We search among 12 crystals that contain bromine for one with an elastic constant C12 of 6.94 GPa. A difference of 1.00 GPa is allowed. Each candidate is calculated in turn with PET-MAD-S 1.6 in UPET.

We already have the mean nearest-neighbour distance for all candidates from earlier calculations. They are listed below.

```
candidate   structure  mean nearest-neighbour distance (Å)
Cs2GeSnBr6     P4/mmm                                 3.03
CaPdBr6           R-3                                 2.55
Cs3RbI2Br2       R-3m                                 3.68
Tl2BrCl        P4/mmm                                 3.38
NaInBr4          R-3m                                 2.80
NaBr2Cl        P4/mmm                                 2.56
RbBr2Cl        P4/mmm                                 2.73
K4BrCl3          R-3m                                 3.17
KBr2Cl         P4/mmm                                 2.70
Ba2MgBr6        P-3m1                                 3.02
NaBr        CsCl type                                 3.19
Cu4Br3Cl        Pm-3m                                 2.64
```

For crystals that contain bromine, earlier results link mean nearest-neighbour distance and elastic constant C12. Where the mean nearest-neighbour distance is larger, the elastic constant C12 is mostly lower. This helps us pick candidates. We start with Ba2MgBr6. The result is 30.08 GPa. The result is too high. A crystal with a larger mean nearest-neighbour distance should help. We choose Tl2BrCl, at 3.38 Å, and get 13.12 GPa. This is too high. So we pick a crystal with a larger mean nearest-neighbour distance: Cs3RbI2Br2, with 3.68 Å. It gives 4.73 GPa. This search finds no crystal. The results so far suggest a mean nearest-neighbour distance between 3.38 Å and 3.68 Å. The rule of the search suggests the same. But no candidate left to try lies in that range. Of all results, Cs3RbI2Br2 came closest, at 4.73 GPa.